We search 13 crystals of space group P3m1 for a Fermi velocity of 4.4 ×10⁵ m/s, within 0.1 ×10⁵ m/s. Each candidate is calculated in turn with revPBE in GPAW 26.7.0. A separate relaxation with PBEsol gave the crystal structures used here. Each candidate is listed below with its known mean atomic mass.

| candidate | mean atomic mass (u) |
|---|---|
| AuBiTe2 | 165.3 |
| In2AsN | 79.6 |
| InAuTe2 | 141.7 |
| ZrVCN | 42.0 |
| In2SbN | 91.4 |
| WMoSi | 102.6 |
| AuSbTe2 | 143.5 |
| InBSb2 | 92.3 |
| GaCuSO | 45.3 |
| HgSiBi2 | 161.7 |
| MnNiAsBr | 67.1 |
| WMoC | 97.3 |
| LiCuO2 | 25.6 |

The choice follows a trend seen in earlier results for crystals of space group P3m1. Those with a higher mean atomic mass mostly have a higher Fermi velocity. The first candidate is InAuTe2. Its Fermi velocity comes out at 3.3 ×10⁵ m/s. Too low. The next candidate should have a higher mean atomic mass. AuBiTe2, at 165.3 u, gives 4.4 ×10⁵ m/s. This is the crystal that was sought.